This search looks for the share of O replaced by N that brings the volume per atom of VO (rock salt) to 8.53 Å³, with a tolerance of 0.02 Å³, using PBEsol+U calculations run in the unnamed code. Only the settings 0, 50, 75 and 100 % were available for the runs.

Starting at 0 %, we obtain 8.95 Å³. Since the value from the first run is too high and that run already used the end of the range, every remaining candidate lies on one side. The next candidate, 50 %, gives 8.74 Å³. The change was in the right direction but too small, so we go on to 100 % and obtain 8.52 Å³. Since this matches the target of 8.53 Å³ within the tolerance, no further runs are needed.